The lattice parameter a of Nb2WC3 (P-3m1) was to be brought to 3.1220 Å, within 0.0020 Å, by choice of the pressure. The runs used PBE in VASP. No runs were possible between or beyond the listed settings, which were 0, 2.5, 5, 7.5 and 10 GPa.

A first run at 2.5 GPa gave 3.1371 Å. So far the value had been too high. It is known that pressure usually shortens the lattice parameters. On that basis 5 GPa was chosen next, and it gave 3.1294 Å.

A straight line through the last two runs reached the target at about 7.4 GPa. The nearest setting available, 7.5 GPa, gave 3.1219 Å. With this the target was reached within the tolerance. The search took three runs in total.